### Selecting from crystals of three elements by band gap

The aim is to find, among 12 crystals of three elements, a crystal whose band gap is within 0.10 eV of 0.98 eV. Each candidate is calculated in turn with PBE+D3(BJ) in CP2K.

The formation energy of each candidate, known from earlier calculations, is listed below.

```
candidate,structure,formation energy (eV/atom)
Ca2Hg3Sn,R-3m,-0.41
In2TlP3,P3m1,-0.04
Al4As3P,P-4m2,-0.48
Ga6PN5,P3m1,-0.40
GaInO3,R-3,-1.71
NaBiS2,R-3m,-0.90
MgGeO2,P2_1/m,-1.68
AlGa2N3,P6_3mc,-0.90
Na2LiF3,Immm,-2.83
Cs3TlCl6,Fm-3m,-1.61
AlInO3,C2/m,-2.29
Cd2AsCl,P3m1,-0.35
```

Among crystals of three elements, a higher formation energy has mostly gone with a smaller band gap in earlier results. The choice is guided by this.

First, Al4As3P is calculated, giving 1.41 eV. This is too high, so a crystal with a higher formation energy follows: Cd2AsCl (−0.35 eV/atom), which gives 0.00 eV. Since the result is too low, we turn to a lower formation energy and take Ca2Hg3Sn (−0.41 eV/atom). It gives 0.00 eV. After three runs, the search (target: 0.98 eV) ended without a match. The results and the guiding rule point to a formation energy between −0.48 eV/atom and −0.41 eV/atom, yet no remaining candidate lies in that interval. The closest result was 1.41 eV, for Al4As3P.